### Finding a crystal with a chosen transverse speed of sound among crystals of space group Cm

Calculations with MACE-MPA-0 in MACE, one candidate at a time, are used to find which of 12 crystals of space group Cm has a transverse speed of sound of 1.74 km/s, within 0.10 km/s.

Earlier calculations give the mean nearest-neighbour distance of each candidate, listed in the table below.

```
candidate   mean nearest-neighbour distance (Å)
CuSn5O6                                    2.13
ZrHfTi4N6                                  2.12
Ni3Ag2Sn2                                  2.55
HfTi3VN5                                   2.09
La4Te3SO4                                  2.47
B6Sb5As                                    2.23
FePd3B4                                    1.97
GeSnPb5C5                                  2.30
B3AsP2                                     1.99
Si6GeSn2C3                                 2.07
LaLuTaAsO8                                 1.96
ZnHgSe2                                    2.55
```

Among crystals of space group Cm, a larger mean nearest-neighbour distance mostly goes with a lower transverse speed of sound, according to earlier results. This helps us choose the next candidate. Our first choice is LaLuTaAsO8, which gives 3.14 km/s. Too high. We therefore choose B6Sb5As, whose mean nearest-neighbour distance is larger (2.23 Å), and find 3.07 km/s. This is too high, so we turn to a crystal with a larger mean nearest-neighbour distance: La4Te3SO4, with 2.47 Å. It gives 1.79 km/s. That matches the target of 1.74 km/s, and the search is complete.